Which of the 13 crystals of two elements has a shear modulus of 97.49 GPa, within 3.00 GPa, is found by calculating candidates in turn with PET-OMAD-S in UPET.

For each candidate, the volume per atom is already available from previous calculations:

| candidate | volume per atom (Å³) |
|---|---|
| BaPd5 (P6/mmm) | 18.778 |
| TcSi (P2_13) | 13.215 |
| AgRh3 (Cu3Au type) | 14.183 |
| TaP2 (C2/m) | 15.566 |
| Si5Sn3 (Pmm2) | 24.863 |
| NbMo (CsCl type) | 16.292 |
| VRh3 (Cu3Au type) | 13.214 |
| AlW6 (Fmmm) | 15.534 |
| LuRh2 (cubic Laves) | 16.756 |
| ScNi (CsCl type) | 15.198 |
| Mg3W2 (Fmmm) | 17.276 |
| Sc5Nb (Pmm2) | 21.785 |
| Sn9C (Cm) | 29.941 |

For crystals of two elements, earlier results indicate that the shear modulus is mostly lower where the volume per atom is larger. The choice of candidates follows this trend. We start with BaPd5. The result is 46.53 GPa. Too low. Next is a crystal with a smaller volume per atom, namely VRh3 (13.214 Å³), which gives 161.62 GPa. A line through the last two points meets the target at a volume per atom of about 16.314 Å³. NbMo, with 16.292 Å³, lies closest and yields 56.79 GPa. Linear estimate: volume per atom about 15.097 Å³. Nearest remaining candidate: ScNi, 15.198 Å³. Result: 46.70 GPa. For ScNi, the value moved away from the target. This shows that the volume per atom is not the only factor. We continue. To raise the result, TcSi is taken next, with a smaller volume per atom of 13.215 Å³. It gives 101.52 GPa. A straight line through the last two results puts the target at a volume per atom of about 13.361 Å³. Of the remaining candidates, AgRh3 comes nearest (14.183 Å³). It gives 98.81 GPa. The result is within the tolerance, so this is the crystal that was looked for.